The task is to find, among 10 crystals of space group Fmmm that contain sulfur, a crystal with a band gap of 1.63 eV, within 0.06 eV. The band gap is computed for one candidate after another, using r2SCAN in GPAW 26.7.0.

For each candidate, the formation energy is known from earlier work. We list them here.

| candidate | formation energy (eV/atom) |
|---|---|
| Al2TeS | −0.3921 |
| Rb2Cu3S4 | −0.6040 |
| Rb2Ni3S4 | −0.8952 |
| W2S3O3 | −1.1059 |
| GaInTeS | −0.3386 |
| GaTlTeS | −0.0648 |
| Mg2SeS | −1.5716 |
| Cs2Pd2PtS4 | −0.9155 |
| Cs2PtSn2S4 | −0.6657 |
| Rb2Co3S4 | −0.8406 |

Earlier results give us a guide for crystals of space group Fmmm that contain sulfur. In them, the formation energy and the band gap mostly move in opposite directions. So a higher formation energy points to a smaller band gap.

First we take Cs2PtSn2S4. Its band gap is 0.00 eV. The last result lies below the target. We pick Mg2SeS, since its formation energy of −1.5716 eV/atom is lower. Its result is 2.79 eV. A straight line through the last two results puts the target at a formation energy of about −1.1950 eV/atom. Of the remaining crystals, W2S3O3 comes nearest, with −1.1059 eV/atom. It gives 0.00 eV. Consider the range that the search rule and the earlier results allow. The wanted formation energy lies between −1.5716 eV/atom and −1.1059 eV/atom. We check the untried candidates against this range. None of them falls inside it. The best result remains 2.79 eV, obtained for Mg2SeS.